The task is to find one of 13 crystals of space group Fm-3m that contain chlorine whose band gap is 4.060 eV, within 0.200 eV. The band gap is obtained from calculations with PBEsol in VASP, made for a single candidate at a time. For each of the candidates, the volume per atom has been determined in previous calculations. The values are as follows.

\begin{tabular}{lr}
\hline
candidate & volume per atom (Å³) \\
\hline
K3BiCl6 & 34.9 \\
Rb2PbCl6 & 29.4 \\
K2TiCl6 & 25.5 \\
Cs2AgAuCl6 & 26.2 \\
K3InCl6 & 31.4 \\
Cs2ZrCl6 & 30.8 \\
Cs2KScCl6 & 31.6 \\
K2PbClF6 & 20.9 \\
Cs2LiLaCl6 & 29.6 \\
Cs2AgAsCl6 & 27.2 \\
Cs2NaBiCl6 & 31.5 \\
Cs2WCl6 & 28.9 \\
Rb2WCl6 & 26.5 \\
\hline
\end{tabular}

In earlier results for crystals of space group Fm-3m that contain chlorine, the volume per atom and the band gap have mostly risen together, so that a larger volume per atom points to a larger band gap. This serves as a guide for the search.

We begin with Rb2PbCl6, for which the calculation gives 1.160 eV. As the last result is too low, we move to K3BiCl6, whose volume per atom is larger at 34.9 Å³, and obtain 3.948 eV. With this value inside the tolerance, the crystal in question has been found.